We look for a crystal with an ionisation energy of 5.960 eV within 0.040 eV among 9 films with (11-20) faces. Each candidate gets its own PBE+D3(BJ) calculation in SIESTA 5.4.2.

The table below lists the band gap for each candidate, taken from earlier calculations.

| candidate | crystal structure | film | band gap (eV) |
|---|---|---|---|
| Cd2SeS(11-20) | P3m1 | 8.6 Å | 1.9 |
| KCaCO3F(11-20) | P-6m2 | 5.1 Å | 4.4 |
| ZnCdTe2(11-20) | R3m | 9.0 Å | 1.8 |
| RbLaCl4(11-20) | R-3m | 7.6 Å | 3.8 |
| ZnCdO2(11-20) | R3m | 10.1 Å | 0.8 |
| Al2PN(11-20) | R3m | 3.5 Å | 2.7 |
| CdSe(11-20) | wurtzite | 6.4 Å | 1.9 |
| MgSnN2(11-20) | R3m | 6.8 Å | 0.4 |
| In2AsP(11-20) | R3m | 6.4 Å | 0.6 |

Earlier results for films with (11-20) faces show that those with a larger band gap mostly have a higher ionisation energy. We use this to guide the choice. The first candidate is ZnCdTe2(11-20), and its ionisation energy comes out as 5.232 eV. That is too low, so we take a crystal with a larger band gap: RbLaCl4(11-20), with 3.8 eV. It gives 6.587 eV. Fitting a straight line to the last two results places the target at a band gap of about 2.9 eV. Al2PN(11-20), at 2.7 eV, is the closest of those left, and its result is 5.785 eV. We now compare the remaining candidates with the range that the search rule and the results define: a band gap between 2.7 eV and 3.8 eV. None of them lies inside it, and the search closes here. The nearest value so far is 5.785 eV, for Al2PN(11-20).